Crystals of space group Imm2 with a given mean nearest-neighbour distance

The search seeks, among 12 crystals of space group Imm2, one with a mean nearest-neighbour distance of 1.5394 Å to within 0.0500 Å, calculating each candidate in turn with optB88-vdW in CP2K. The mean atomic mass of each candidate is already known:

| candidate | mean atomic mass (u) |
|---|---|
| PtGe3Se2S2 | 79.4 |
| LiIn2BiSeS | 92.8 |
| ScB3N4 | 16.7 |
| BaSrLi2P2 | 50.1 |
| Ti2WMoCN | 66.9 |
| SiGe | 50.4 |
| AlB3N4 | 14.4 |
| Ga5As4P | 67.9 |
| Ta3Nb2Si4C | 85.3 |
| W3MoS8 | 75.3 |
| TaReMo2S8 | 68.0 |
| AlGa4Sb5 | 91.5 |

Candidates are selected according to a trend among crystals of space group Imm2: earlier results show that a higher mean atomic mass mostly goes with a larger mean nearest-neighbour distance.

For PtGe3Se2S2, the first candidate, the mean nearest-neighbour distance comes out as 2.5784 Å. Too high, so the search turns to a lower mean atomic mass, choosing AlB3N4 (14.4 u), which gives 1.5035 Å. This crystal is therefore the one sought, and the search ends.